The aim is to find which of 14 crystals of space group Cm has a volume per atom of 22.0 Å³, within 0.7 Å³. The volume per atom is calculated with rev-vdW-DF2 in VASP 6.6.1, one candidate at a time.

Each candidate's mean atomic mass, which is already available, is given in the table below.

```json
[
  {"candidate": "CuSnO2", "mean atomic mass (u)": 54},
  {"candidate": "Re2Mo2Se7S", "mean atomic mass (u)": 96},
  {"candidate": "TaNbS4", "mean atomic mass (u)": 67},
  {"candidate": "CaSn3O4", "mean atomic mass (u)": 58},
  {"candidate": "Te3CO", "mean atomic mass (u)": 82},
  {"candidate": "TiPtTe2Se2", "mean atomic mass (u)": 109},
  {"candidate": "Bi2Sb2Te5S", "mean atomic mass (u)": 133},
  {"candidate": "Sn2Te3S", "mean atomic mass (u)": 109},
  {"candidate": "In2SeS", "mean atomic mass (u)": 85},
  {"candidate": "CuGeSn2O4", "mean atomic mass (u)": 55},
  {"candidate": "Sb4Te5Se", "mean atomic mass (u)": 120},
  {"candidate": "MgGe2SnO4", "mean atomic mass (u)": 44},
  {"candidate": "In4Sb4Se3S", "mean atomic mass (u)": 101},
  {"candidate": "Mo2Sn2Se3S5", "mean atomic mass (u)": 69}
]
```

Among crystals of space group Cm, a higher mean atomic mass has mostly gone together with a larger volume per atom in earlier results, and the search uses this as a guide.

The first calculation, for Sn2Te3S, yields a volume per atom of 29.3 Å³. Since the last result is too high, Te3CO is chosen next for its lower mean atomic mass of 82 u. The calculation gives 22.2 Å³. This is the crystal the search was looking for, so no further candidates need to be checked.